## Searching crystals of space group Cm for a target volume per atom

The search asks which of 11 crystals of space group Cm has a volume per atom of 23.96 Å³, within 0.40 Å³. The volume per atom is calculated with PBEsol in VASP, one candidate at a time. For every candidate, the mean atomic mass is known in advance and is listed in the following table.

\begin{tabular}{lr}
\hline
candidate & mean atomic mass (u) \\
\hline
Al3In2BN6 & 33.8 \\
Zn4Pb4SeS7 & 87.1 \\
BaSr2CdSiGe4 & 82.6 \\
Si3Ge2SnC2 & 46.5 \\
Cs2BrClO6 & 47.7 \\
Mg3CdTe4 & 87.0 \\
Au3Sn2Sb2 & 153.1 \\
Ga2InP3 & 57.9 \\
Al3Ga3As2P4 & 47.0 \\
AlGa2InSb2AsP & 78.8 \\
Al5SbAs4 & 55.6 \\
\hline
\end{tabular}

The choice of candidates followed a trend seen in earlier results for crystals of space group Cm, where a higher mean atomic mass mostly comes with a larger volume per atom.

For Al3Ga3As2P4, the first crystal tried, the result is 21.10 Å³.

That result is too low, so the next candidate is a crystal with a higher mean atomic mass: Ga2InP3, whose mean atomic mass is 57.9 u. It gives 21.76 Å³.

According to a linear estimate based on the last two results, a mean atomic mass of about 94.2 u should meet the target. Of the remaining candidates, Zn4Pb4SeS7 lies closest at 87.1 u, and the calculation returns 23.59 Å³.

This crystal is the one that was looked for, and the search stopped here.